**Searching elemental crystals for a chosen density of states at the Fermi level**

Which of 10 elemental crystals had a density of states at the Fermi level of 1.288 states/eV per atom, within 0.060 states/eV per atom? The density of states at the Fermi level was calculated for one candidate at a time with PBE in VASP. Previous calculations supplied the starting point, namely the volume per atom of each candidate, listed here.

```json
[
  {"candidate": "Pd", "structure": "fcc", "volume per atom (Å³)": 15.305},
  {"candidate": "Sn", "structure": "fcc", "volume per atom (Å³)": 28.003},
  {"candidate": "Ni", "structure": "fcc", "volume per atom (Å³)": 10.900},
  {"candidate": "Ag", "structure": "fcc", "volume per atom (Å³)": 17.832},
  {"candidate": "Mo", "structure": "hcp", "volume per atom (Å³)": 16.140},
  {"candidate": "Pb", "structure": "fcc", "volume per atom (Å³)": 32.033},
  {"candidate": "Fe", "structure": "fcc", "volume per atom (Å³)": 10.523},
  {"candidate": "Mn", "structure": "fcc", "volume per atom (Å³)": 10.675},
  {"candidate": "Te", "structure": "Pm-3m", "volume per atom (Å³)": 32.797},
  {"candidate": "Au", "structure": "fcc", "volume per atom (Å³)": 17.949}
]
```

Earlier results for elemental crystals showed that those with a larger volume per atom mostly had a lower density of states at the Fermi level, and this guided the choice.

The first candidate was Pd, with a density of states at the Fermi level of 2.582 states/eV per atom. Since the value was above the target, Sn was tried next, with a larger volume per atom of 28.003 Å³. The result was 0.563 states/eV per atom. The result fell short, so a crystal with a smaller volume per atom came next. Ag, at 17.832 Å³, gave 0.277 states/eV per atom. The result for Ag moved away from the target, against the rule of thumb, so the volume per atom was not all that counted. The search went on. Since the value was below the target, Mo was tried next, with a smaller volume per atom of 16.140 Å³. The result was 1.296 states/eV per atom. The match was close enough to 1.288 states/eV per atom, and the search among the crystals ended with this one.